# The volume per atom of Ir (fcc) as a function of uniaxial strain along x: locating a target value

We look for the uniaxial strain along x that brings the volume per atom of Ir (fcc) to 13.66 Å³, allowing a tolerance of 0.07 Å³. The calculations use PBEsol in the unnamed code. Since calculations could be done at -4.46, -2.89, 0 and +5.96 % only, the question must be answered among these values.

The search opens with a run at -4.46 %, which gives 13.43 Å³. At present the result is too low. We know that stretching a crystal usually gives it more volume, and this points towards 0 %. That setting gives 14.05 Å³.

Drawing a straight line through the last two results, we expect the target near -2.8 %. We therefore run at -2.89 %, the closest available setting, and obtain 13.65 Å³. We have thus reached 13.66 Å³ within the tolerance, and the search finishes here.

The following table summarises each run in turn, from first to last.

```
strain (%)  volume per atom (Å³)
-4.46                      13.43
0                          14.05
-2.89                      13.65
```